The mean nearest-neighbour distance of LaAs (rock salt) as a function of pressure

The task is to find the pressure that brings the mean nearest-neighbour distance of LaAs (rock salt) to 3.0344 Å within 0.0020 Å. To this end, calculations were performed with PBEsol in SIESTA 5.4.2. Calculations can be carried out only at the following settings: 0, 1, 2, 3 and 4 GPa.

The initial run was made at 0 GPa and produced 3.0598 Å. The value obtained so far is too high. Since pressure usually brings the atoms closer together, the next run was made at 1 GPa, which gives 3.0469 Å. A straight line through the last two runs reaches the target at about 2.0 GPa. The nearest available setting is 2 GPa, which gave 3.0351 Å. The tolerance is met, and the search is accordingly closed.